We want the volume per atom of Se (P3_221) to come to 23.90 Å³, within 0.02 Å³, and ask which strain along [11-20] under uniaxial stress achieves this. The answer comes from PBE+D3(BJ) calculations in GPAW. Only the settings -2.25, -1.5, -0.75 and 0 % are open to calculation, and no values in between can be tried.

At 0 %, the starting point, the result is 24.21 Å³. So far the value is too high. Physics gives a clear hint here: stretching a crystal usually gives it more volume. Following that hint, we move to -1.5 % and obtain 24.01 Å³. By a straight-line estimate from the two latest runs, we need about -2.33 %. The closest setting is -2.25 %, which gives 23.91 Å³. This is within the tolerance, and the search ends here after three runs.